### The surface energy of films that contain indium: a search for a wanted value

We now ask which of 12 films that contain indium has a surface energy of 0.29 J/m², within 0.05 J/m². The surface energy is calculated with PBE in VASP, one candidate at a time. The table below summarizes the mean nearest-neighbour distance of each candidate, taken from earlier calculations.

```
candidate	crystal structure	film	mean nearest-neighbour distance (Å)
Ga4InP5(100)	Imm2	5.9 Å	2.38
GaInP2(11-20)	R3m	8.1 Å	2.41
AlGaInN3(11-20)	P3m1	9.9 Å	1.93
Sc3InN4(11-20)	R-3m	6.5 Å	2.10
In2Au3Bi(010)	C2/m	10.8 Å	2.89
AlGaIn2Sb4(11-20)	R3m	6.8 Å	2.75
InSb(11-20)	wurtzite	7.0 Å	2.86
In5Sb2As3(100)	Imm2	4.5 Å	2.67
In5As4P(11-20)	R3m	4.3 Å	2.59
Ga2In3As5(010)	Cm	8.5 Å	2.54
KInS2(11-20)	R-3m	3.9 Å	2.69
AlIn5N6(10-10)	P31m	5.3 Å	2.03
```

For films that contain indium, earlier results suggest a simple trend: the mean nearest-neighbour distance and the surface energy tend to move in opposite directions, so a larger mean nearest-neighbour distance mostly means a lower surface energy. We let this trend guide the search.

Our starting candidate is Sc3InN4(11-20). Its surface energy turns out to be 2.10 J/m².

We are above the target, and a crystal with a larger mean nearest-neighbour distance comes next: In2Au3Bi(010), at 2.89 Å. Its result is 0.22 J/m².

A linear estimate gives a mean nearest-neighbour distance of about 2.86 Å. Among the remaining candidates, InSb(11-20) comes closest at 2.86 Å. It gives 0.32 J/m².

This is close enough to the target, so we have found the crystal in question.